The question is at which biaxial strain in the (100) plane the strain normal to the plane of AlIn3N4 (Pm) reaches -0.503 %, within 0.090 %. We answer it with PET-OMat-S calculations in UPET. We can only run the calculation at a fixed set of settings, namely -1.5, -0.75, +0.75 and +1.5 %.

So first we try +1.5 %. That gives -0.941 %. The current value is too low. It is known that a crystal that is stretched in a plane usually gets thinner across it. Following that, the next setting is -0.75 %, with a result of 0.476 %. A linear estimate from the last two points puts the target near +0.80 %. So we go to +0.75 %, the closest available setting, and get -0.461 %. This is close enough to the target of -0.503 %, and we can stop.